### Band gap of ZrSnPb2O6 (Pmm2) as a function of biaxial strain in the (010) plane

At what biaxial strain in the (010) plane is the band gap of ZrSnPb2O6 (Pmm2) equal to 3.96 eV, within 0.02 eV? GLLB-SC calculations in GPAW 26.7.0 give the answer. The crystal structures were relaxed beforehand with PBEsol. Calculations can be done at 0, +1.2, +2.4 and +3.6 % and at no other setting.

The first run, at 0 %, gives 4.27 eV. Starting at the extreme setting left a value that is too high. Every remaining setting lies on one side. The next run uses +1.2 % and gives 4.10 eV. By a straight line through the last two points, the target lies at about +2.2 %. +2.4 % is the nearest setting and gives 3.95 eV. Close enough to the target. Search finished after three runs.